At which thickness of a film with (110) faces does the minimum direct gap of KH (rock salt) come to 2.710 eV, within 0.007 eV? We answered this with LDA (VWN) calculations in FLEUR MaX-R8.1. Before these calculations, the structures were relaxed with PBEsol. Only 4, 7.9, 11.9 and 15.9 Å are available as settings for the runs.

At 4 Å, the result is 2.861 eV. The first run, at one end of the range of settings, gave a value above the target. All remaining settings lay on one side of it. We therefore ran 7.9 Å next, which gave 2.832 eV. The target was not yet reached, so we went on to 11.9 Å. It gives 2.802 eV. We went further in the same direction, to 15.9 Å. This gives 2.714 eV. The search stops here, since the result matches 2.710 eV within the tolerance.